## Which of the crystals that contain gallium has the wanted mean nearest-neighbour distance

This search looks among 11 crystals that contain gallium for one with a mean nearest-neighbour distance of 2.128 Å, within 0.010 Å. Candidates are calculated one by one with r2SCAN in the unnamed plane-wave code.

For each candidate, the known mean atomic mass is shown in the table.

\begin{tabular}{lrr}
\hline
candidate & structure & mean atomic mass (u) \\
\hline
Ga2In2AsP3 & Cmm2 & 67.1 \\
AlGa3As2P2 & P-1 & 56.0 \\
AgGaS2 & P3m1 & 60.4 \\
Ga4Co6GeSn3 & C2 & 75.8 \\
Ga7BAs8 & Pm & 68.6 \\
Sr4AlGa3Si4H4 & P3m1 & 43.9 \\
Ga2InP3 & I-4m2 & 57.9 \\
GaCu3N & Pm-3m & 54.9 \\
GaNiCu & P3m1 & 64.0 \\
Sr2AlGaSi2H2 & Pm & 41.3 \\
Ga4SbAs2P & Pmm2 & 72.7 \\
\hline
\end{tabular}

For crystals that contain gallium, earlier results link the mean atomic mass and the mean nearest-neighbour distance. A higher mean atomic mass mostly means a larger mean nearest-neighbour distance. The choice of candidates follows this rule. First, AlGa3As2P2 is calculated. The result is 2.359 Å. The result is above the target. The next choice is Sr4AlGa3Si4H4, with a lower mean atomic mass of 43.9 u. It gives 2.101 Å. The value falls short of the target. GaCu3N, whose mean atomic mass is higher at 54.9 u, is calculated next. It gives 2.132 Å. This matches the target of 2.128 Å. The search stops with this crystal.